At which strain along [111] under uniaxial stress does the Fermi velocity of GdCdHgPt (F-43m) reach 6.62 ×10⁵ m/s, within 0.01 ×10⁵ m/s? Calculations with PBE in VASP should answer this. The choice is limited to 0, +0.8, +1.6 and +2.4 %. Settings in between can't be run.

Run one is at +0.8 % and yields 6.56 ×10⁵ m/s.

The value is below the target. To see which way the setting acts, we try +1.6 % and get 6.50 ×10⁵ m/s.

A linear estimate from the last two points puts the target near 0.00 %. We run the closest available setting, 0 %, and get 6.62 ×10⁵ m/s.

That is within the tolerance, so the search stops here.

For reference, the full set of runs in the order they were done:

| strain (%) | mean Fermi velocity (×10⁵ m/s) |
|---|---|
| 0.8 | 6.56 |
| 1.6 | 6.50 |
| 0 | 6.62 |